## Screening crystals that contain aluminium by formation energy

We searched 8 crystals that contain aluminium for a formation energy of -0.1316 eV/atom within 0.0200 eV/atom, running PET-OMat-S in UPET 0.3.1 on one candidate at a time. From earlier calculations, the candidates had the following values of mean nearest-neighbour distance:

```
candidate    structure  mean nearest-neighbour distance (Å)
AlGa5As3P3          Cm                                 2.41
TaAl10Fe          P312                                 2.72
Al3NiPd           P3m1                                 2.49
TiAlGa2P4           Pm                                 2.39
Al3Sb2As            Cm                                 2.57
AlNiCuW           P4mm                                 2.53
Al3Ga2InAs6       P3m1                                 2.50
Al2InB2N5          R3m                                 1.72
```

For crystals that contain aluminium, a larger mean nearest-neighbour distance had mostly come with a higher formation energy in earlier results, so the search followed that trend.

For the first candidate, TiAlGa2P4, the formation energy came out as -0.4219 eV/atom. To bring the value up, we picked TaAl10Fe, with a larger mean nearest-neighbour distance of 2.72 Å, and obtained -0.1268 eV/atom. This crystal was the one sought, which ended the search.